**Selecting one of the crystals that contain silver by its elastic constant C13**

The aim was to find, among 12 crystals that contain silver, a crystal whose elastic constant C13 is 183.3 GPa to within 5.0 GPa. Each candidate was calculated separately using PET-OMAD-S in UPET.

Earlier calculations provide the formation energy for every candidate, as shown in the following table.

```
candidate	formation energy (eV/atom)
AgMo3 (P4/mmm)	0.3989
GaAgSiSe4 (I-4)	-0.4179
InAg6Sn (P4/mmm)	-0.0420
CuAgRu (I4mm)	0.3818
In2Ag3Au3 (P-6m2)	-0.1036
La2AgPtGe2 (P-6m2)	-0.9166
BaZrAg2Sb4 (P4mm)	-0.4764
ZnCuAgSiSe4 (I-4)	-0.3463
Sc2GaAg (P4/mmm)	-0.4867
Zr4AgAu (P4/mmm)	-0.2727
AlAgSiTe4 (I-4)	-0.1797
In2AgSn2 (I4/mmm)	0.0025
```

As a guide, earlier results for crystals that contain silver suggest that a higher formation energy usually goes with a higher elastic constant C13, and candidates are chosen on that basis. The first candidate is BaZrAg2Sb4, with a calculated elastic constant C13 of 43.3 GPa. That is too low, so the next candidate should have a higher formation energy: AgMo3, at 0.3989 eV/atom. It gave 180.9 GPa. That matches the target of 183.3 GPa, so this crystal is the one looked for.